On finding a specified formation energy among crystals that contain titanium

The target is a formation energy of -0.645 eV/atom, with a tolerance of 0.100 eV/atom, and the candidates are 11 crystals that contain titanium. Their formation energy is calculated individually with PBEsol in GPAW.

The following table lists the candidates together with their mean nearest-neighbour distance, taken from earlier calculations.

```
candidate      structure  mean nearest-neighbour distance (Å)
TiSnSe4O12           P-1                               1.7495
ZrTiCu2             Amm2                               2.5704
HfTiCN               R3m                               2.1896
Hf2TiVO8              Pm                               1.8670
TiSi3O8               P3                               1.6426
NaTi2BiO6          Fm-3m                               2.0888
TiTaC2             Fd-3m                               2.1820
TiZn                R-3m                               2.7338
Ti3Ta5C4            P3m1                               2.2790
Ti3AuC             Pm-3m                               2.2404
TiCoBi      half-Heusler                               2.5758
```

The selection relies on a trend found earlier for crystals that contain titanium: a larger mean nearest-neighbour distance mostly accompanies a higher formation energy. The first candidate is TiSi3O8, whose formation energy comes out as -2.809 eV/atom. Since the value is too low, the search moves to a larger mean nearest-neighbour distance and takes Ti3Ta5C4 (2.2790 Å), which yields -0.570 eV/atom. This is the crystal that was looked for, and the search stops here.